My goal was a uniaxial stress of −3.4 GPa for SiGeO4 (P2_1/c), within 0.3 GPa, by adjusting the strain along [100] under uniaxial stress. I did the calculations in UPET 0.3.1 at the PET-OMAD-S level. I can't choose the setting freely. The runs can be done at -1, -0.5, +0.5 and +1 % and at no other values.

The first calculation was at +1 %. It came out at 3.2 GPa. The last result was too high, and since more stretching needs more tensile stress, +0.5 % was the sensible next setting. That run gave 1.6 GPa. A straight line through the last two runs reaches the target at about −1.06 %. The nearest setting I could use was −1 %, and it gave −3.2 GPa. This meets the target of −3.4 GPa within the tolerance, and I ended the search after three runs.